The biaxial strain in the (001) plane at which SiO2 (C222_1) reaches a chosen band gap

At which biaxial strain in the (001) plane does the band gap of SiO2 (C222_1) reach 6.36 eV, within 0.01 eV? To answer this I ran calculations with r2SCAN in GPAW. The calculations can only be carried out at -2, -1, 0, +1 and +2 %, so the answer is limited to these settings.

The starting point was −2 %, where the result was 6.39 eV. With the extreme setting of the first run giving too high a result, every remaining candidate lay on a single side of it. Of these, 0 % was tried next, and the calculation returned 6.34 eV. On a straight line through the two latest runs, the target falls at about −0.8 %. The run at −1 %, the closest available, gave 6.36 eV. As this is within the tolerance, no further runs were needed. The search took three runs in total.